With WC in GPAW 26.7.0, 13 films with (110) faces are calculated one at a time until an electron affinity within 0.100 eV of 3.278 eV is found. No relaxation was performed at this stage. The structures had already been relaxed with PBEsol.

For each candidate, the band gap is already available from previous calculations, as follows.

<table>
<tr><th>candidate</th><th>crystal structure</th><th>film</th><th>band gap (eV)</th></tr>
<tr><td>BP(110)</td><td>–</td><td>10 Å, P at the surface</td><td>0.43</td></tr>
<tr><td>NaCl(110)</td><td>rock salt</td><td>7.9 Å</td><td>4.35</td></tr>
<tr><td>ZrO2(110)</td><td>–</td><td>7 Å, Zr at the surface</td><td>3.05</td></tr>
<tr><td>MgZnO2(110)</td><td>–</td><td>8 Å, Zn at the surface</td><td>1.28</td></tr>
<tr><td>Pb2SeS(110)</td><td>P4/mmm</td><td>6.0 Å</td><td>1.30</td></tr>
<tr><td>InCuSe2(110)</td><td>I-42d</td><td>6.1 Å</td><td>0.69</td></tr>
<tr><td>InP(110)</td><td>zinc blende</td><td>10.4 Å</td><td>0.98</td></tr>
<tr><td>In2Tl3I5(110)</td><td>–</td><td>15 Å, In at the surface</td><td>0.90</td></tr>
<tr><td>Zr3Sn2O10(110)</td><td>–</td><td>7 Å, Sn at the surface</td><td>2.62</td></tr>
<tr><td>Si(110)</td><td>diamond</td><td>9.6 Å, H-capped</td><td>1.03</td></tr>
<tr><td>B3AsP2(110)</td><td>–</td><td>10 Å, As at the surface</td><td>0.43</td></tr>
<tr><td>Li2S(110)</td><td>antifluorite</td><td>12.0 Å</td><td>3.47</td></tr>
<tr><td>Zr3W2O10(110)</td><td>–</td><td>7 Å, W at the surface</td><td>0.24</td></tr>
</table>

Within films with (110) faces, the band gap and the electron affinity have so far tended to move in opposite directions, those with a larger band gap mostly having a smaller electron affinity. This informs the selection.

1. The search starts with In2Tl3I5(110), which gives 4.151 eV.
2. Since the value lies above the target, Pb2SeS(110) is chosen for its larger band gap of 1.30 eV. Its result is 3.081 eV.
3. Estimate (straight line through the last two results): band gap about 1.23 eV. Nearest remaining: MgZnO2(110) (1.28 eV). Result: 3.285 eV.

This crystal is therefore the one sought, and no further candidates are examined.